### Searching among crystals that contain indium for a target maximum zone-centre phonon frequency without LO shift

Which of these 10 crystals that contain indium has a maximum zone-centre phonon frequency without LO shift of 639.10 cm⁻¹, within 10.00 cm⁻¹? To answer that, the candidates were calculated one at a time with SevenNet-0 in SevenNet 0.13.0. From earlier calculations, the volume per atom of each candidate is already known:

<table>
<tr><th>candidate</th><th>volume per atom (Å³)</th></tr>
<tr><td>ScInO3 (C2/m)</td><td>13.065</td></tr>
<tr><td>ZnIn6GeN8 (P3m1)</td><td>15.027</td></tr>
<tr><td>In4SbP3 (Amm2)</td><td>28.852</td></tr>
<tr><td>KInCu2O4 (Amm2)</td><td>13.536</td></tr>
<tr><td>GaInS2 (I222)</td><td>23.924</td></tr>
<tr><td>YSc2InO6 (Cm)</td><td>13.477</td></tr>
<tr><td>LiHf2InO6 (R3)</td><td>12.479</td></tr>
<tr><td>YV2InO8 (I-4)</td><td>11.877</td></tr>
<tr><td>Sc3InO6 (Cm)</td><td>12.679</td></tr>
<tr><td>SrZrIn3Sn3 (P4mm)</td><td>26.471</td></tr>
</table>

Earlier results for crystals that contain indium show that those with a larger volume per atom mostly have a lower maximum zone-centre phonon frequency without LO shift. That gives a sensible way to choose which candidate to try. Starting with ScInO3, the calculated maximum zone-centre phonon frequency without LO shift is 621.21 cm⁻¹. This is less than the target, which points toward a smaller volume per atom. LiHf2InO6, with 12.479 Å³, gives 652.75 cm⁻¹. Too high, so the next choice is a crystal whose volume per atom is larger. That is Sc3InO6, at 12.679 Å³, and it comes out at 635.03 cm⁻¹. That is close enough to 639.10 cm⁻¹, so the search stops with this crystal.